# Matching a desired maximum zone-centre phonon frequency without LO shift within a set of crystals of three elements

The question here is which of 10 crystals of three elements has a maximum zone-centre phonon frequency without LO shift of 361.7 cm⁻¹, to within 10.0 cm⁻¹. I calculated the maximum zone-centre phonon frequency without LO shift of the candidates one after another with r2SCAN, using VASP 6.6.1.

From earlier calculations, I compiled the mean nearest-neighbour distance of all candidates, as listed below.

| candidate | structure | mean nearest-neighbour distance (Å) |
|---|---|---|
| CsCaF3 | cubic perovskite | 2.4480 |
| GaAlAs2 | I-42d | 2.4555 |
| SrAl2P2 | P6_3/mmc | 2.5703 |
| InB3N4 | P-43m | 1.7110 |
| MgNbC2 | P4/mmm | 2.2233 |
| InAgSe2 | I-42d | 2.6214 |
| IrRuSi2 | P4/mmm | 2.5511 |
| LuNiP | half-Heusler | 2.5258 |
| HfNiSn | half-Heusler | 2.6280 |
| TlAsS2 | R-3m | 2.7394 |

For crystals of three elements, previous results indicate that the maximum zone-centre phonon frequency without LO shift is mostly lower when the mean nearest-neighbour distance is larger. This guided my selection. The first candidate was CsCaF3, for which I obtained a maximum zone-centre phonon frequency without LO shift of 385.0 cm⁻¹. The result lies above the target, which calls for a larger mean nearest-neighbour distance. I took GaAlAs2, at 2.4555 Å, and its calculation gave 366.7 cm⁻¹. With this result inside the tolerance, I identified this crystal as the one sought.